Finding the biaxial strain in the (0001) plane that gives SiPbC2 (R3m) the wanted density

So, for SiPbC2 (R3m), we're looking for the biaxial strain in the (0001) plane where the density comes out at 8.09 g/cm³, within 0.01 g/cm³. Each run is a CHGNet 0.3.0+D3(BJ) calculation in the chgnet package. Here the choice is fixed in advance: a run is possible at -3, -2, -1 and 0 % and at no other setting.

The first run, at 0 %, gives 7.79 g/cm³. Here is the reasoning. The value is too low, and stretching a crystal usually lowers its density. Following that, we pick -2 % and get 8.01 g/cm³.

If the change were linear, the target would be at about -2.7 %. Nearest to that is -3 %, and the run there gives 8.09 g/cm³. Close enough to 8.09 g/cm³, and the search ends after three runs.